# Minimum direct gap across crystals that contain hafnium

Which of 12 crystals that contain hafnium gives a minimum direct gap of 2.086 eV? We accept results within 0.100 eV. Calculations use r2SCAN in GPAW, one candidate at a time. We did not relax the structures again here. They had already been relaxed with PBEsol.

For all candidates, the mean atomic mass is known in advance:

| candidate | structure | mean atomic mass (u) |
|---|---|---|
| HfTlCu3Se4 | P-43m | 99 |
| CaHfO2F2 | R3m | 48 |
| Hf2In2O7 | C2/m | 64 |
| Hf3N4 | I-43d | 84 |
| BaSrHf2O6 | P4/mmm | 68 |
| HfO2 | rutile | 70 |
| SrHfO3 | cubic perovskite | 63 |
| HfTiO4 | P-4m2 | 48 |
| KLuHf2Se6 | Amm2 | 104 |
| BaZrHfPbO6 | Pmm2 | 71 |
| SrLiHfBiO6 | F-43m | 58 |
| Hf2GeSnO8 | C2/m | 56 |

The choice is guided by earlier results for crystals that contain hafnium. They show that a higher mean atomic mass mostly comes with a smaller minimum direct gap.

1. For CaHfO2F2, the first candidate, we get 5.101 eV.
2. Above target. The next choice is Hf3N4, with a higher mean atomic mass of 84 u. Its result is 2.305 eV.
3. Too high. We move to a higher mean atomic mass and try HfTlCu3Se4 (99 u). The result is 2.103 eV.

This crystal matches the target within the tolerance. The search is done.